Suppose a mean nearest-neighbour distance of 1.6665 Å is required, within 0.0500 Å. Which of 10 crystals of three elements provides it? We calculate candidates one at a time, using the unnamed code with rVV10. The candidates, with their known mean atomic mass, are:

```
candidate         mean atomic mass (u)
Pb2TeSe (Pmc2_1)                155.24
Nb2S3O (Pm)                      49.67
ReMo3O12 (Pm)                    41.63
Cd2TeSe (P4mm)                  107.85
Ge3PbSe4 (Pm)                    92.62
Ge2TeSe (Pmc2_1)                 87.96
HfPtSe4 (P2/m)                  114.91
BSbN2 (Amm2)                     40.15
HfPdTe4 (P2/m)                  132.55
B3PN2 (Cmcm)                     15.24
```

Among crystals of three elements, earlier results show that the mean nearest-neighbour distance is mostly larger where the mean atomic mass is higher. This rule guides the search.

To start, we take Nb2S3O, which gives 2.2925 Å. Too high, then. Next is B3PN2, whose mean atomic mass of 15.24 u is lower, and it yields 1.5437 Å. To bring the value up, the next candidate has a higher mean atomic mass: BSbN2 (40.15 u). It returns 1.6705 Å. That result matches the target of 1.6665 Å, and the search stops after three runs.